Calculations with LDA in CP2K serve to find the pressure at which the band gap of MoS2 (P6_3/mmc) equals 0.43 eV within 0.01 eV. Calculations are available only at 0, 1.5, 3 and 4.5 GPa.

The initial run at 0 GPa yields 0.69 eV. The value from the first run, made at an extreme setting, exceeds the target. With the search thus confined to one side, 3 GPa follows and gives 0.51 eV.

A straight line through the last two runs reaches the target at about 4.3 GPa. The nearest available setting, 4.5 GPa, gives 0.44 eV. This falls within the tolerance, which concludes the search.